**Finding the biaxial strain in the (010) plane that gives Al3InO6 (Cm) a chosen minimum direct gap**

Suppose we need the minimum direct gap of Al3InO6 (Cm) to be 3.40 eV, to within 0.01 eV. At which biaxial strain in the (010) plane does that happen? Calculations with LDA in SIESTA 5.4.2 can tell us. These calculations start from structures that had already been relaxed with r2SCAN. Keep in mind that runs can only be done at the following settings: 0, +0.8, +1.6 and +2.4 %.

At +1.6 %, the first run comes out at 3.23 eV.

Since the result is too low and a single run cannot show the direction, we try +0.8 % next, which gives 3.32 eV.

Next, we draw a straight line through the last two points. It meets the target near +0.09 %, so we run at 0 %, the closest setting, and get 3.40 eV.

Here the result matches the target of 3.40 eV within the tolerance, and the search ends.